The minimum optical phonon frequency of 9 crystals of space group P-3m1 is calculated one by one with EAM in LAMMPS until one comes to 40.2 cm⁻¹ within 4.0 cm⁻¹.

For each candidate, the bulk modulus is known from earlier calculations:

\begin{tabular}{lr}
\hline
candidate & bulk modulus (GPa) \\
\hline
Fe3Co2Ni & 168 \\
CoCu & 144 \\
Co2NiCu3 & 146 \\
FeCoNi2 & 163 \\
Cu5Pt & 138 \\
Fe3Co2Pt & 229 \\
Fe3Co2Pd & 185 \\
Fe8CoNi3 & 135 \\
CoCu5 & 136 \\
\hline
\end{tabular}

The candidates are crystals of space group P-3m1. Earlier results for crystals of space group P-3m1 indicate that a higher bulk modulus mostly comes with a higher minimum optical phonon frequency, and this guides which candidate is tried.

1. A first calculation for Fe3Co2Pt yields 120.8 cm⁻¹.
2. The result exceeds the target. Next is FeCoNi2, whose bulk modulus is lower at 163 GPa, and it gives 91.4 cm⁻¹.
3. The next candidate, Fe8CoNi3, has a lower bulk modulus of 135 GPa and gives 28.0 cm⁻¹.
4. A linear estimate through the last two points gives a bulk modulus of about 140 GPa, so Cu5Pt, at 138 GPa, is next. It yields 41.3 cm⁻¹.

This matches the target of 40.2 cm⁻¹ within the tolerance, so the crystal is the one looked for.